Which of 10 crystals that contain indium has a maximum zone-centre phonon frequency without LO shift of 358.6 cm⁻¹, within 20.0 cm⁻¹? The maximum zone-centre phonon frequency without LO shift is calculated for one candidate at a time, with r2SCAN in the unnamed code. The table lists the volume per atom of each candidate, taken from earlier calculations.

| candidate | structure | volume per atom (Å³) |
|---|---|---|
| In6Sb2AsP3 | P3m1 | 29.25 |
| In4SbP3 | R3m | 27.98 |
| Sc4In3N7 | C2/m | 11.92 |
| InNiSn | I4/mmm | 19.39 |
| Ga5InN6 | R3 | 12.01 |
| Ga3InAs4 | P-43m | 24.13 |
| InI3O9 | P6_3 | 16.30 |
| Sc2InCo | P4/mmm | 19.08 |
| InAs | NiAs type | 23.28 |
| Y2InN3 | P-3m1 | 13.94 |

Earlier results for crystals that contain indium show that those with a larger volume per atom mostly have a lower maximum zone-centre phonon frequency without LO shift. This guides the choice of candidates.

Calculating InAs first gives a maximum zone-centre phonon frequency without LO shift of 148.7 cm⁻¹. Too low. A smaller volume per atom should help, so InI3O9 (16.30 Å³) comes next and yields 841.6 cm⁻¹. A linear estimate based on the last two results points to a volume per atom of about 21.17 Å³, and InNiSn, the nearest remaining candidate at 19.39 Å³, yields 187.7 cm⁻¹. Next comes Sc2InCo, whose volume per atom of 19.08 Å³ is closest to the linear estimate of 18.58 Å³. Its result is 264.2 cm⁻¹. The search ends here without a match. From the results so far and the rule that guided the search, the wanted crystal should have a volume per atom between 16.30 Å³ and 19.08 Å³, but none of the untried candidates falls in that range. The closest result came from Sc2InCo, at 264.2 cm⁻¹.